# Which of the crystals that contain phosphorus has the minimum direct gap I need

Which of these 15 crystals that contain phosphorus has a minimum direct gap of 1.281 eV, within 0.070 eV? I calculated the minimum direct gap with HSE06 in VASP, one candidate at a time. Structure relaxation was done earlier with rev-vdW-DF2, and I kept those structures here. This table gives the mean atomic mass of each candidate, known before the search.

| candidate | mean atomic mass (u) |
|---|---|
| Al2TlPC (P4mm) | 60.3 |
| B3P2N (Cmcm) | 18.1 |
| Al3B5P8 (Pmm2) | 23.9 |
| Al3B3PN5 (P3m1) | 17.9 |
| TaPb3PO8 (R3m) | 74.0 |
| BP (Fmm2) | 20.9 |
| SiPbP2 (R3m) | 74.3 |
| AlB5P2N4 (P3m1) | 16.6 |
| GePbPBr (Pmn2_1) | 97.7 |
| MnPSe3 (C2/m) | 64.6 |
| Ti2Tl2AsPSe10 (Cm) | 87.5 |
| BP (P-6m2) | 20.9 |
| InPb2PO6 (Pmm2) | 65.6 |
| MnPSe3 (R-3) | 64.6 |
| GaBP2 (P-6m2) | 35.6 |

The choice follows a trend seen earlier among crystals that contain phosphorus, where a higher mean atomic mass mostly goes with a larger minimum direct gap.

I started with Al3B3PN5, which gives 0.643 eV. Too low. I moved to GaBP2, whose mean atomic mass is higher at 35.6 u, and got 1.594 eV. Drawing a straight line through the last two results points to a mean atomic mass near 29.8 u. I ran Al3B5P8, with 23.9 u, and got 1.606 eV. For Al3B5P8 the value went the wrong way despite its mean atomic mass. The rule of thumb does not hold every time, and I carried on. Since the result is above the target, I picked B3P2N, with a lower mean atomic mass of 18.1 u. Its result is 0.474 eV. Below the target, so I went to a higher mean atomic mass. BP (Fmm2) (20.9 u) gives 1.327 eV. This crystal fits the target within the tolerance, and I stopped the search after five runs.